# The effective hole mass across crystals of space group Cm and the search for a target value

Using mBJ in VASP, we calculate the effective hole mass of 11 crystals of space group Cm one by one until a value of 1.0 mₑ, within 0.1 mₑ, is found. All structures used here were relaxed beforehand with PBE.

The minimum direct gap of each candidate is known from earlier calculations and is listed in the following table.

\begin{tabular}{lr}
\hline
candidate & minimum direct gap (eV) \\
\hline
Al5Sb2As2P & 1.5 \\
ZnCd2Te3 & 1.7 \\
Al2GaIn2Sb5 & 0.8 \\
Al2GaIn2N5 & 2.0 \\
Zn2GaIn3O8 & 2.4 \\
MgPb4Te2Se3 & 1.4 \\
MgZn4CdO6 & 2.5 \\
TaNbS5 & 1.0 \\
HfSiN2O & 4.6 \\
YAlGaN3 & 3.6 \\
Al3InO6 & 5.1 \\
\hline
\end{tabular}

Earlier results for crystals of space group Cm show a tendency for the effective hole mass to be larger when the minimum direct gap is larger. This is used to guide the selection.

1. For MgPb4Te2Se3, the first candidate, the effective hole mass comes out as 0.2 mₑ.
2. The result lies below the target. Moving to a larger minimum direct gap, we calculate MgZn4CdO6 (minimum direct gap 2.5 eV) and find 1.2 mₑ.
3. From the last two results, a linear estimate suggests a minimum direct gap of about 2.3 eV. We therefore calculate Zn2GaIn3O8, whose minimum direct gap of 2.4 eV is the closest left, and obtain 1.6 mₑ.
4. With Zn2GaIn3O8, the value moves away from the target rather than toward it, showing that the minimum direct gap is not the only factor. The search goes on. Since the result is too high, the next candidate should have a smaller minimum direct gap. We choose ZnCd2Te3, with 1.7 eV, and obtain 0.3 mₑ.
5. A linear estimate from the last two results places the target near a minimum direct gap of 2.1 eV. The closest remaining candidate is Al2GaIn2N5 (2.0 eV), which yields 1.1 mₑ.

The search thus ends with this crystal, which meets the target within the tolerance.